# Search over biaxial strain in the (001) plane for the band gap of WO3 (P4/ncc)

Question: at which biaxial strain in the (001) plane does the band gap of WO3 (P4/ncc) reach 2.05 eV, within 0.02 eV? The answer is obtained from TASK calculations in VASP. Lattice parameters and atomic positions come from an earlier relaxation with r2SCAN. Calculations are available only at -2, -1, 0 and +1 %.

Starting at 0 %, the value obtained is 1.95 eV. This is too low. The direction of the dependence is not yet known, so a second run is made at -1 %. It gives 2.05 eV. The deviation from the target 2.05 eV is within the tolerance, so the search stops here.